## Finding the biaxial strain in the (001) plane that gives Fe7Co (Im-3m) a chosen mean nearest-neighbour distance

At which biaxial strain in the (001) plane does the mean nearest-neighbour distance of Fe7Co (Im-3m) reach 2.4794 Å, to within 0.0010 Å? Calculations with r2SCAN in VASP answer this. No setting other than -2, -1, 0, +1 and +2 % can be run.

A first run is made at 0 %. It gives 2.4670 Å. +2 % is tried next because the value so far is too low and stretching a crystal usually moves its atoms apart. The result is 2.4792 Å. That meets the target of 2.4794 Å within the tolerance, so no further runs are needed.